### Looking through films with (110) faces for the right maximum atomic spin moment

Among 11 films with (110) faces, I looked for one with a maximum atomic spin moment of 3.252 μB, within 0.070 μB, calculating one at a time with PBE in Quantum ESPRESSO. The table below collects the density of states near the Fermi level of the candidates from earlier calculations.

| candidate | crystal structure | film | DOS within 0.2 eV of the Fermi level (states/eV per atom) |
|---|---|---|---|
| CoNi2Cu(110) | P4mm | 3.5 Å | 1.48 |
| Zr2Fe3Rh5(110) | – | 11 Å, Zr at the surface | 1.00 |
| AlFeRh2(110) | – | 8 Å, Fe at the surface | 0.66 |
| Ni2CuIr(110) | Pmmm | 4.2 Å | 1.40 |
| MnCo2Pd(110) | P4mm | 3.9 Å | 1.20 |
| MnInNi2(110) | Heusler | 8.6 Å | 0.65 |
| Fe2Co2NiPt(110) | P4/mmm | 4.1 Å | 0.75 |
| FeNi2(110) | I4/mmm | 3.6 Å | 1.15 |
| MnGaCo2(110) | Heusler | 6.1 Å | 0.98 |
| FeNi3Pt2(110) | – | 12 Å, Fe at the surface | 1.27 |
| MnCoNiPd(110) | Pmm2 | 8.6 Å | 0.94 |

To choose, I relied on what earlier results show for films with (110) faces: where the density of states near the Fermi level is higher, the maximum atomic spin moment is mostly smaller.

Fe2Co2NiPt(110) came first and gave 2.972 μB. The value was below the target. Going to a lower density of states near the Fermi level meant AlFeRh2(110), at 0.66 states/eV per atom, which gave 3.262 μB. That matches the target of 3.252 μB, so the search among the crystals ended here after two runs.